For SnS2 (CdI2 type), the aim is a mean nearest-neighbour distance of 2.578 Å, within 0.001 Å. The question is what biaxial strain in the (0001) plane gets there, and PBE+D3(BJ) calculations in VASP answer it. The calculations can only be run at a fixed set of settings: -1, -0.5, 0, +0.5 and +1 %.

Starting at 0 %, the calculation gives 2.582 Å.

The result so far is too high, and physics points the way: stretching a crystal usually moves its atoms apart. Moving accordingly to -1 % gives 2.572 Å.

A straight line through the last two runs reaches the target at about -0.40 %. The nearest available setting is -0.5 %, which gives 2.577 Å.

With that, the target of 2.578 Å is met within the tolerance after three runs.